**Matching a wanted electron affinity among single layers**

Using revPBE in SIESTA, I searched 13 single layers for an electron affinity of 4.32 eV, within 0.10 eV, one calculation at a time.

The table below lists the band gap for every candidate, taken from earlier calculations.

| candidate | band gap (eV) |
|---|---|
| ZrBrN | 1.6 |
| GeAs | 1.4 |
| AlN | 3.1 |
| GeP | 1.7 |
| MoS2 | 1.5 |
| ZrNCl | 1.8 |
| MoTe2 | 1.0 |
| WMoS2O2 | 1.1 |
| ZrIN | 0.7 |
| ZnO | 1.2 |
| CoCl2 | 0.4 |
| ZrSnS4 | 0.3 |
| V2Sn3O8 | 2.4 |

In earlier results for single layers, a larger band gap is mostly paired with a smaller electron affinity. I used that pattern to decide which candidate to try.

The first candidate is CoCl2, and its electron affinity comes out as 5.90 eV. The result is above the target, so I picked MoS2, whose band gap is larger at 1.5 eV. It gives 4.20 eV. A straight line through the last two results puts the target at a band gap of about 1.4 eV. Of the remaining candidates, GeAs comes nearest (1.4 eV), and it gives 3.71 eV. That step with GeAs took me further from the target, which shows that the band gap is not everything. The search goes on. Falling short of the target, I turned to a crystal with a smaller band gap, WMoS2O2 at 1.1 eV. It gives 4.26 eV. This is the crystal I was looking for, and the search ends after four runs.